To find the biaxial strain in the (0001) plane that brings the density of MoS2 (P6_3/mmc) to 5.05 g/cm³ within 0.01 g/cm³, a series of PET-MAD-S 1.6+D3(BJ) calculations was run in UPET. Calculations are, however, available only at -3, -2, -1 and 0 %, so the answer must be drawn from these settings alone.

Starting at 0 %, one obtains 4.96 g/cm³.

It is known that stretching a crystal usually lowers its density. As the result obtained so far is too low, the search moves accordingly to −2 %, where the value is 5.14 g/cm³.

On a linear estimate, the target should be met at approximately −1.0 %. The closest setting on offer is −1 %, and there the result is 5.05 g/cm³.

The search ends at −1 %, which gives 5.05 g/cm³ and thus meets the target of 5.05 g/cm³. It required three runs.